The question is which of 9 crystals that contain manganese has a maximum atomic spin moment of 3.97 μB, within 0.06 μB. I calculated the maximum atomic spin moment one candidate at a time with OFR2 in VASP. The table below lists the volume per atom of every candidate, as known from earlier calculations.

| candidate | structure | volume per atom (Å³) |
|---|---|---|
| MnPt2Sn | Heusler | 16.20 |
| MnInCo2 | Heusler | 12.82 |
| MnNi6Sn | Fm-3m | 11.72 |
| MnNi3 | Cu3Au type | 10.89 |
| Mn2N | P-31m | 9.62 |
| MnAu2Sn | Heusler | 18.11 |
| MnFe2Co | P4/mmm | 10.97 |
| MnNi | CsCl type | 11.98 |
| MnPd2Sn | Heusler | 15.93 |

Earlier results for crystals that contain manganese suggest that the maximum atomic spin moment is mostly larger when the volume per atom is larger. That guided my choice. I started with MnInCo2, which gives 3.02 μB. The value is too low, so MnPt2Sn is tried next for its larger volume per atom of 16.20 Å³. It gives 3.92 μB. MnPt2Sn comes out at 3.92 μB, on target. In total I needed two runs.